Candidates are taken from 12 crystals that contain aluminium and calculated one by one with Quantum ESPRESSO at the LDA level, until one has a Fermi velocity within 0.20 ×10⁵ m/s of 7.12 ×10⁵ m/s. All structures had been relaxed beforehand using PBE. Mean atomic mass of the candidates, known in advance:

```
candidate  structure  mean atomic mass (u)
TaAl         WC type                 104.0
TiAl         WC type                  37.4
AlFeSbN         P3m1                  54.6
Al2AgPd      Heusler                  67.1
NbAlRu2       P4/mmm                  80.5
AlFe       CsCl type                  41.4
Al2PtIr       P4/mmm                 110.3
AlGaBiN         Pmm2                  79.9
ZrAlCu2      Heusler                  61.3
AlNiCu          Imm2                  49.7
AlCo2Ni         Pmmm                  50.9
AlFePN          P3m1                  32.0
```

Earlier results for crystals that contain aluminium show that those with a higher mean atomic mass mostly have a higher Fermi velocity. This guides the choice of candidates. The search starts with AlFe, which gives 3.09 ×10⁵ m/s. Below target. A candidate with a higher mean atomic mass is taken: AlGaBiN, mean atomic mass = 79.9 u, giving 6.94 ×10⁵ m/s. This crystal fits the search, which ends after two runs.